## Setting share of Sb replaced by As to reach a chosen density in AlGa5Sb6 (C222)

The aim is to find the share of Sb replaced by As at which AlGa5Sb6 (C222) attains a density of 4.991 g/cm³ (tolerance 0.020 g/cm³). Calculations with MACE-MPA-0+D3(BJ) in MACE are used to answer this. Calculations are available only at the following settings: 0, 33.3, 66.7, 83.3 and 100 %.

The first run, at 33.3 %, gives 5.274 g/cm³. A second run is needed to find the direction, the first value being too high. It is made at 83.3 % and gives 5.095 g/cm³. Because the previous step fell short, the search proceeds further, to 100 %. The value obtained is 4.999 g/cm³. The value is sufficiently close to the target of 4.991 g/cm³, and the search is complete after three runs.